This section finds the biaxial strain in the (11-20) plane at which RbYS2 (R-3m) has an in-plane stress of −1.06 GPa, within 0.20 GPa. The runs use PET-OMAD-S in UPET 0.3.1. Runs are available only at -2, -1, +1 and +2 %.

At −2 %, the first run gives −2.10 GPa. So far the value is too low. It is known that more stretching needs more tensile stress. The search therefore moves to −1 %, which gives −1.00 GPa. With this, the target is reached. Two runs were needed in total.